# Tuning the mean nearest-neighbour distance of Ni2Pd (CdI2 type) through the thickness of a film with (10-10) faces

Our task concerns Ni2Pd (CdI2 type). We look for the thickness of a film with (10-10) faces at which its mean nearest-neighbour distance is 2.465 Å, within 0.002 Å. The calculations use MACE-MPA-0 and run in MACE. Only the following settings can be chosen for a run: 4.6, 6.9, 9.1 and 11.4 Å.

First we try 6.9 Å. We obtain 2.452 Å. The result is below the target. We do not yet know the direction to move. We try 9.1 Å and get 2.461 Å. The last step went the right way. It did not go far enough. So we continue to 11.4 Å, which gives 2.465 Å. This value lies within the tolerance. The search ends after three runs.